The search concerned LiCl (rock salt): at which pressure would its effective electron mass be 0.414 mₑ, within 0.004 mₑ? It was carried out with r2SCAN in VASP. Calculations could be performed at 0, 3, 6 and 12 GPa, and at these settings alone.

A first run was made at 3 GPa. It gave 0.425 mₑ. As the result lay above the target and the direction was not yet known, a second run was made at 12 GPa. This gave 0.393 mₑ. The last two runs, joined by a straight line, pointed to about 6.1 GPa. The next run was therefore made at 6 GPa, the nearest setting available, and gave 0.415 mₑ. This met the target: at 6 GPa, the value was 0.415 mₑ, after three runs in all.